We want to find the strain along [001] under uniaxial stress at which GeSnO4 (Cmmm) has a maximum zone-centre phonon frequency without LO shift of 798 cm⁻¹, with a tolerance of 1 cm⁻¹. To do this, we run PET-MAD-S 1.6 calculations in UPET 0.3.1 at several settings. Keep in mind that the search is limited to the settings -3, -1.5, 0, +1.5 and +3 %, because runs can only be carried out at these.

The first run, at 0 %, gives 801 cm⁻¹. The value is above the target. With only one point we cannot yet say in which direction to move, so we try +3 % next and get 794 cm⁻¹.

Drawing a straight line through the last two results, we expect the target near +1.3 %. We take the closest setting we can, +1.5 %, and get 798 cm⁻¹. This result meets the target within the tolerance, so we stopped the search at this point.